### Finding the strain along [001] under uniaxial stress that gives B8SbAsP6 (Amm2) a chosen volume per atom

Problem: find the strain along [001] under uniaxial stress for which the calculated volume per atom of B8SbAsP6 (Amm2) lies within 0.01 Å³ of 12.27 Å³. Method: HSE06, in VASP. Only the following settings are available for runs: -3.6, -2.4, -1.2 and 0 %.

The first run, at 0 %, gives 12.45 Å³. Here stretching a crystal usually gives it more volume. With the value so far too high, that places the next run at −1.2 %, and the result there is 12.36 Å³. The linear estimate from the last two runs is about −2.4 %. The nearest setting we can use is −2.4 %, and it yields 12.27 Å³. That is within the tolerance, and the search is complete.

For reference, all runs are collected in the following table in the order they were made.

| strain (%) | volume per atom (Å³) |
|---|---|
| 0 | 12.45 |
| −1.2 | 12.36 |
| −2.4 | 12.27 |